At which strain along [001] under uniaxial stress does the minimum direct gap of BiO2 (C2/c) come to 1.24 eV? We accept results within 0.01 eV. The calculations use LDA in CP2K. The runs are limited to 0, +1, +2 and +3 %.

We start at 0 %. The result is 1.16 eV.

The search started at one end of the range, and the result was too low. That leaves only the settings on one side. I chose +1 % for the next run. The result was 1.20 eV.

The last two runs give a linear estimate of about +2.0 %. The nearest available setting is +2 %. It gives 1.21 eV.

The result moved toward the target but fell short. We take a further step, to +3 %, and get 1.24 eV.

So the target of 1.24 eV is met within the tolerance. It took four runs.